The task is to find which of 8 crystals of space group P4/mmm that contain oxygen has a band gap of 0.4 eV, within 0.1 eV. For this, the band gap of one candidate after another is calculated with LDA (VWN), using FLEUR. Before these calculations, the crystal structures had been relaxed with LDA. For all candidates, the mean atomic mass is known in advance. It is given in the table below.

| candidate | mean atomic mass (u) |
|---|---|
| Ba5SrSnPbO2 | 113 |
| Ba6SnPbO2 | 118 |
| TiOF2 | 25 |
| TiH2O | 16 |
| Sr6SnPbO2 | 88 |
| TiCl2O | 34 |
| TiBr2O | 56 |
| MgZnO2 | 30 |

The choice of candidates can be guided by earlier results for crystals of space group P4/mmm that contain oxygen. In those, the band gap was mostly smaller when the mean atomic mass was higher. The search is started with TiOF2. Its band gap comes out as 2.1 eV. The value is too high. The next candidate is therefore Ba6SnPbO2, whose mean atomic mass of 118 u is higher, and 0.0 eV is found for it. The next candidate is chosen with a straight line through the last two results, which meets the target at a mean atomic mass of about 100 u. This is closest to Sr6SnPbO2 (88 u), which gives 0.0 eV. A lower mean atomic mass should bring the value up, so TiBr2O is chosen, with 56 u. Its result is 0.5 eV. This crystal is therefore the one that was looked for, and the search is complete.